Which of these 13 crystals of space group P4mm reaches a transverse speed of sound of 2.512 km/s, to within 0.100 km/s? Candidates were calculated one by one, PET-MAD-S 1.6 in UPET.

Known volumes per atom from earlier calculations, per candidate:

| candidate | volume per atom (Å³) |
|---|---|
| Cs2Mg2SbP | 32.367 |
| NbPtIrRu | 15.223 |
| K2Mg2SbP | 28.217 |
| Cu2PtRh | 13.116 |
| Cu4SbAs | 15.104 |
| Rb2Mg2SbP | 30.155 |
| Zr2Ge2PI | 21.573 |
| K2Ag2TeSe | 28.244 |
| Pb2BrClF2 | 21.599 |
| YSc2InN4 | 12.581 |
| NbWSi2Ge2 | 14.721 |
| Na2Mg2SbP | 24.181 |
| Nb2Ge2BiSb | 19.776 |

Previous results for crystals of space group P4mm say that a larger volume per atom mostly means a lower transverse speed of sound, at least within this group. The search relies on that. First candidate: Rb2Mg2SbP, with a transverse speed of sound of 2.302 km/s. Since the value is too low, a smaller volume per atom is needed. K2Ag2TeSe, with 28.244 Å³, gives 1.679 km/s. K2Ag2TeSe breaks the expected trend, which shows that volume per atom does not account for everything. Since the value is too low, a smaller volume per atom is needed. Pb2BrClF2, with 21.599 Å³, gives 1.601 km/s. Contrary to the rule of thumb, Pb2BrClF2 lands further from the target, so more than volume per atom matters. Since the value is too low, a smaller volume per atom is needed. NbWSi2Ge2, with 14.721 Å³, gives 4.046 km/s. From a straight-line estimate the target should lie at a volume per atom of about 19.036 Å³. Next is Nb2Ge2BiSb (19.776 Å³), giving 2.920 km/s. A linear estimate through the last two runs gives about 21.608 Å³ in volume per atom. The closest candidate not yet run is Zr2Ge2PI, at 21.573 Å³. It gives 2.455 km/s. This crystal meets the target within the tolerance. Total: six runs.